For WMoSe4 (P-6m2) I look for the biaxial strain in the (0001) plane that brings the volume per atom to 19.3 Å³ within 0.1 Å³. The runs are PBE+D3(BJ) calculations done in GPAW. Only the settings -1.2, 0, +1.2 and +2.4 % are open to calculation.

A first calculation at +1.2 % yields 20.1 Å³. With the value too high at this point, I use the fact that stretching a crystal usually gives it more volume. Accordingly I run -1.2 % next, which gives 19.4 Å³. This meets the target of 19.3 Å³ within the tolerance, so no further run is needed.